Biaxial strain in the (0001) plane and the density of TiTa2V5C4 (P3m1)

The task is to find the biaxial strain in the (0001) plane that brings the density of TiTa2V5C4 (P3m1) to 8.54 g/cm³. A deviation of up to 0.04 g/cm³ is accepted. We use PBEsol in VASP 6.6.1. The available settings are -4.5, -3, -1.5 and 0 %. No others can be used.

The first run, at 0 %, gives 8.46 g/cm³. The current result is too low. Because stretching a crystal usually lowers its density, the search turned to -3 %, which gave 8.85 g/cm³. The runs at -3 % and 0 % bracket the target. So we try -1.5 %, which lies between them. The result is 8.65 g/cm³. The search ends without a match. The settings -1.5 % and 0 % are neighbours, and the target of 8.54 g/cm³ lies between their results. Neither result is within the tolerance. The closest is 0 %, with 8.46 g/cm³. A straight line between the two results reaches the target at about -0.6 %.